## How the biaxial strain in the (100) plane can be chosen to give YB3O6 (Ibam) a set strain normal to the plane

Our aim is to find the biaxial strain in the (100) plane at which YB3O6 (Ibam) has a strain normal to the plane of -0.771 %, within 0.200 %. To this end we carry out a series of r2SCAN+SOC calculations in the unnamed code. The calculations, however, can be carried out only at -2.4, -1.2, +1.2 and +2.4 %, so any answer has to come from among these settings.

At -2.4 %, the first calculation gives a value of 1.709 %. We know that a crystal that is stretched in a plane usually gets thinner across it. With the current value too high, this points us toward -1.2 %, and the run there gives 0.838 %.

Fitting a straight line to the last two points, we expect the target at about +1.0 %, so the next run is at +1.2 %, the nearest available setting. It yields -0.800 %. The result therefore lies close enough to the target of -0.771 %, and we stop after three runs.

To summarise the procedure, the table lists every run described so far, in the sequence in which it was performed.

\begin{tabular}{lr}
\hline
strain (\%) & normal strain (\%) \\
\hline
-2.4 & 1.709 \\
-1.2 & 0.838 \\
1.2 & -0.800 \\
\hline
\end{tabular}